**Which of the crystals that contain cadmium reaches a wanted formation energy**

Here I try to find, out of 10 crystals that contain cadmium, one whose formation energy is -0.6320 eV/atom within 0.0400 eV/atom. Each candidate is calculated separately with PBE in the unnamed code.

Earlier calculations provide the volume per atom for each candidate, as follows.

| candidate | volume per atom (Å³) |
|---|---|
| Mg2Zn3CdSe3S3 (P31m) | 23.799 |
| Cd2Sn2AsP3 (Pc) | 27.098 |
| ZnCdGe2O6 (R3) | 11.769 |
| SrCd2P2 (P-3m1) | 24.320 |
| Cd4Hg2TeS5 (P3m1) | 27.814 |
| CdCu2GeTe4 (I-4) | 29.647 |
| YCd4BiO4 (P4/mmm) | 19.015 |
| ZnCdSe2 (R3m) | 26.563 |
| Cd2Pb3Te3Se2 (Cm) | 38.881 |
| ZnCd3SeS3 (Pmm2) | 25.331 |

Among crystals that contain cadmium, those with a larger volume per atom have mostly shown a higher formation energy in earlier results. I relied on this when selecting candidates.

For Cd4Hg2TeS5, the first candidate, I get -0.4561 eV/atom. To bring the value down, I pick ZnCd3SeS3, with a smaller volume per atom (25.331 Å³), and get -0.6755 eV/atom. A straight line through the last two results puts the target at a volume per atom of about 25.823 Å³. Of the remaining candidates, ZnCdSe2 comes nearest (26.563 Å³), and it gives -0.6456 eV/atom. With this result, the search is complete. This is the crystal I was after.